For In6SbAs5 (P3m1), the biaxial strain in the (11-20) plane is sought at which a mean nearest-neighbour distance of 2.6280 Å is obtained, with a tolerance of 0.0030 Å. All runs were carried out with PBEsol in VASP 6.6.1. Runs can be carried out at -4.5, -3, -1.5 and 0 % and at no other settings.

The search is started at 0 %, which yields 2.6482 Å. The last value was found to be too high. This points to the side of −1.5 %, because stretching a crystal usually moves its atoms apart, and a value of 2.6267 Å was obtained with that setting. Since the deviation from 2.6280 Å is within the tolerance, this setting was accepted and the search was terminated after two runs.